## Finding the strain along [110] under uniaxial stress at which AlCuPt2 (P4/mmm) reaches a given volume per atom

To find the strain along [110] under uniaxial stress that gives AlCuPt2 (P4/mmm) a volume per atom of 14.23 Å³ within 0.01 Å³, I ran PBE calculations in CP2K. Settings other than -1.5, 0, +1.5 and +3 % cannot be run.

Run one, at 0 %: 14.16 Å³. The value so far is too low. Since stretching a crystal usually gives it more volume, the next run was +3 %, which gave 14.30 Å³.

The last two runs give a linear estimate of about +1.5 %. The next run is at +1.5 %, the nearest setting, and gives 14.23 Å³. The target is met at +1.5 %, with 14.23 Å³, after three runs in total.